Search for a target refractive index among crystals that contain bromine

We search 8 crystals that contain bromine for a refractive index of 2.298, allowing a tolerance of 0.010. Each candidate is treated individually with VASP 6.6.1 at the PBE level. The crystal structures entering these calculations had been optimized with PBEsol. The band gap of each candidate, known from earlier calculations, is listed below.

| candidate | band gap (eV) |
|---|---|
| CsBr (CsCl type) | 4.7 |
| Na4BrCl3 (Pm-3m) | 4.9 |
| LiCuBrCl (P3m1) | 1.4 |
| NaBr (rock salt) | 4.2 |
| Cs2BrCl (P4/mmm) | 4.9 |
| Na2BrCl (P4/mmm) | 4.6 |
| LiAg2Br3 (Cmmm) | 0.9 |
| Na4Br3Cl (Pm-3m) | 4.4 |

Earlier results for crystals that contain bromine show that those with a larger band gap mostly have a lower refractive index. This tendency guides the choice of candidates. The first candidate is CsBr, with a calculated refractive index of 1.770. The result being too low, the search proceeds to LiAg2Br3, whose band gap of 0.9 eV is smaller. It returns 2.293. With this result, the desired crystal has been found after two runs in total.